## Biaxial strain in the (001) plane as a route to a target strain normal to the plane in PbClF (P4/nmm)

Calculations with SevenNet-l3i5 in SevenNet are used to find the biaxial strain in the (001) plane at which PbClF (P4/nmm) has a strain normal to the plane of -4.1 %. A deviation of up to 0.4 % is accepted. Only -3, -1.5, +1.5 and +3 % are possible as settings for the runs.

At -1.5 %, the first value is 2.2 %.

The current result is too high, and a crystal that is stretched in a plane usually gets thinner across it. The search therefore continues with +1.5 %, which gives -2.1 %.

By a linear estimate from the last two runs, the target lies at about +2.9 %. The next run uses the nearest setting, +3 %, and gives -4.0 %.

This result is close enough to the target, so no further run is needed.